## Selecting among crystals that contain niobium by longitudinal speed of sound

Which of 11 crystals that contain niobium has a longitudinal speed of sound of 6.59 km/s, within 0.20 km/s? To answer this, the candidates are calculated one at a time with PET-OMAD-S in UPET.

The mean atomic mass is already known for all candidates. It is given in the table below.

| candidate | structure | mean atomic mass (u) |
|---|---|---|
| TiNbCN | P3m1 | 42 |
| NbGaTe2 | P-3m1 | 104 |
| NbP | rock salt | 62 |
| Ti2Nb2CN3 | P4mm | 42 |
| Ta3Nb | P4/mmm | 159 |
| Hf2NbCN2 | Imm2 | 82 |
| NbPd3 | I4/mmm | 103 |
| Nb6AsP5 | Imm2 | 66 |
| TaNbSe3 | Pm | 102 |
| NbVC2 | R3m | 42 |
| Zr3Nb2N5 | R-3m | 53 |

The choice is guided by earlier results. For crystals that contain niobium, those with a higher mean atomic mass mostly show a lower longitudinal speed of sound.

Ta3Nb is the first candidate. Its longitudinal speed of sound is 3.64 km/s. The value is too low. So the search moves to a lower mean atomic mass. The next candidate is TaNbSe3 (102 u), which gives 4.06 km/s. Since this is too low, Zr3Nb2N5 is chosen next. Its mean atomic mass, 53 u, is lower. It gives 7.40 km/s. A straight line through the last two results puts the target at a mean atomic mass of about 65 u. Of the candidates left, Nb6AsP5 comes nearest, at 66 u. It gives 6.54 km/s. This crystal fits. Four runs were made in all.